Finding the biaxial strain in the (0001) plane that gives Ga4TeSeS2 (P3m1) a chosen mean nearest-neighbour distance

In this example we search for a value of the biaxial strain in the (0001) plane. At that value, the mean nearest-neighbour distance of Ga4TeSeS2 (P3m1) should be 2.4462 Å, give or take 0.0010 Å. We use PBE+D3(BJ) in VASP for every run. Only the following settings can be chosen for a run: -1.6, -0.8, 0, +0.8 and +1.6 %.

Our starting point is 0 %. There the calculation gives 2.4422 Å.

The current value is too low. Here the physics helps, since stretching a crystal usually moves its atoms apart. The next setting is therefore +1.6 %. It gives 2.4563 Å.

A linear estimate from the last two runs points to about +0.45 %. We cannot use that exact value. The closest setting is +0.8 %, and it gives 2.4493 Å.

The search ends without a match. The target is 2.4462 Å. It lies between the results for 0 % and +0.8 %, which are neighbouring settings. Neither result is within the tolerance. +0.8 % comes closest, with 2.4493 Å. By linear interpolation, the target would be reached at about +0.45 %.

Every run we made so far appears in the table below. The runs are listed from first to last.

```
strain (%),mean nearest-neighbour distance (Å)
0,2.4422
1.6,2.4563
0.8,2.4493
```